The question is at which number of layers the band gap of In2SeS (P-3m1) reaches 2.24 eV, within 0.07 eV. I answered it with calculations using GLLB-SC in GPAW. Structures came from an earlier relaxation with PBE+D3(BJ). As for the grid, it covers 1, 2, 3 and 4 layers and nothing in between, since no other settings could be run.

First try: 3 layers, which gives 1.85 eV. To see which way to go from a value that is too low, a second run at 1 layer is needed. It gives 2.99 eV. The runs at 1 layer and 3 layers fall on either side of the target. Going to 2 layers, between the two, gives 2.26 eV. Close enough: the result is within tolerance, and three runs were needed in total.